Using PBEsol in GPAW, we searched for the strain along [001] under uniaxial stress giving a magnetocrystalline anisotropy energy of 0.0156 meV/atom for MnFe2Co (P4/mmm), to within 0.0020 meV/atom. The search was limited to the settings for which runs were possible, namely -0.75, 0, +0.75 and +1.5 %.

The first run, at 0 %, gave 0.0063 meV/atom.
The result fell short of the target. To find the direction, a second run followed at +0.75 %, which gave 0.0166 meV/atom.
It was within the tolerance, so the search stopped there.